**Screening crystals of space group P6_3/mmc that contain indium for a wanted maximum zone-centre phonon frequency without LO shift**

Target: a maximum zone-centre phonon frequency without LO shift of 216.54 cm⁻¹, within 20.00 cm⁻¹, for one of 12 crystals of space group P6_3/mmc that contain indium. Calculations are done one at a time with SevenNet-l3i5 in SevenNet. Candidates with their known mean atomic mass:

```
candidate  mean atomic mass (u)
GaInCu2O5                  43.5
CuInS2                     60.6
GaInCd2O5                  54.4
ScZn2InO5                  41.2
Mg2GaInO5                  34.8
Zn2AlInO5                  39.2
AlInS3                     47.6
InCoAu                    123.6
ScZn4InO7                  41.0
Zn4AlInO7                  39.6
AlInSe3                    75.7
Ti3InN2                    47.7
```

For crystals of space group P6_3/mmc that contain indium, earlier results link a higher mean atomic mass with a lower maximum zone-centre phonon frequency without LO shift in most cases. Candidates are picked with this in mind.

Run 1 is GaInCd2O5. Result: 544.53 cm⁻¹. Since the value is too high, a crystal with a higher mean atomic mass is chosen next. This is InCoAu, with 123.6 u, and it gives 192.46 cm⁻¹. To bring the value up, AlInSe3 is chosen (mean atomic mass 75.7 u, lower). Result: 326.76 cm⁻¹. Search ends without a match. From the results so far and the rule guiding the search, the wanted crystal should have a mean atomic mass between 75.7 u and 123.6 u, but none of the untried candidates falls in that range. Closest result: InCoAu, with 192.46 cm⁻¹. Total: three runs.